This section identifies which of 10 crystals that contain zinc has a minimum direct gap of 4.65 eV, within 0.10 eV. We calculated candidates one by one with HSE06@PBE in GPAW. Before these calculations, the structures were relaxed with r2SCAN.

The known mean atomic mass of every candidate is listed below.

```
candidate	structure	mean atomic mass (u)
Zn2Al3InO8	Cm	32.47
Mg2ZnO3	P-3m1	27.00
Zn2PHS5	P-1	35.89
ZnSnO2	Imma	54.02
Zn6Te5S	P31m	88.53
ZnSe	zinc blende	72.18
Zn2PbTe2Se	Cm	112.02
MgZnO2	P4mm	30.42
ZnAg2SnS4	I-42m	66.01
ZnAu2O4	I4_1/a	74.76
```

Among crystals that contain zinc, a higher mean atomic mass mostly goes with a smaller minimum direct gap, according to earlier results. This trend guided the search.

1. For Mg2ZnO3, the first candidate, the minimum direct gap is 5.12 eV.
2. The result exceeds the target. Zn2PHS5, with its higher mean atomic mass of 35.89 u, gives 3.37 eV.
3. A linear estimate places the target near a mean atomic mass of 29.39 u. The closest remaining candidate is MgZnO2, with 30.42 u, which gives 4.62 eV.

The result is within the tolerance, so the search ends with this crystal after three runs.